This search goes through 12 crystals of three elements to find a Young's modulus of 107 GPa within 9 GPa. The calculations use PET-MAD-S 1.6 in UPET, one candidate at a time. Earlier calculations provide the volume per atom for every candidate. The following table collects these values.

| candidate | volume per atom (Å³) |
|---|---|
| NbMoN2 (Pnnm) | 10.42 |
| Cu3Ag3Au2 (P4mm) | 15.28 |
| Sc4Cu3Au (Im-3m) | 17.77 |
| Cs2IF (P4/mbm) | 40.87 |
| Lu2ScCd9 (P-3m1) | 22.24 |
| Si3Pb3N8 (R-3m) | 11.69 |
| TiNbN2 (R3m) | 12.56 |
| Zn4CdS5 (R3m) | 20.66 |
| AlGa5N6 (Cm) | 11.21 |
| Al3In4P7 (R3m) | 23.42 |
| HfSi4C5 (I-4) | 11.28 |
| Ti3MoN2 (Imm2) | 12.28 |

Among crystals of three elements, a larger volume per atom mostly goes with a lower Young's modulus. This is known from earlier results. We use it to choose the next candidate. For Cs2IF, the first candidate, the Young's modulus is 16 GPa. Since the value is too low, Al3In4P7 is taken next for its smaller volume per atom of 23.42 Å³. The result is 93 GPa. A linear estimate from the last two results places the target near a volume per atom of 20.25 Å³. The closest remaining candidate is Zn4CdS5, at 20.66 Å³, which gives 75 GPa. Zn4CdS5 does not follow the rule of thumb, as its result moved away from the target. Other factors besides the volume per atom play a role. Since the value is too low, Cu3Ag3Au2 is taken next for its smaller volume per atom of 15.28 Å³. The result is 102 GPa. The crystal therefore meets the target. No further candidates were examined.